Determination of the pressure required for a target lattice parameter c in ZrHfGe2O8 (Pmm2)

For ZrHfGe2O8 (Pmm2), the pressure required to bring the lattice parameter c to 10.5225 Å, within 0.0100 Å, was established by a series of PBE+D3(BJ) calculations with VASP 6.6.1. Only the settings 0, 2, 4 and 8 GPa could be sampled in the calculations.

A first run at 0 GPa gave 10.8208 Å.

The value obtained so far was too high. Since pressure usually shortens the lattice parameters, the search moved to 4 GPa, which gave 10.6537 Å.

A straight line through the last two runs reaches the target at about 7.1 GPa. The nearest available setting, 8 GPa, gave 10.5234 Å.

Agreement within the tolerance was thereby reached after three runs, and the search was ended.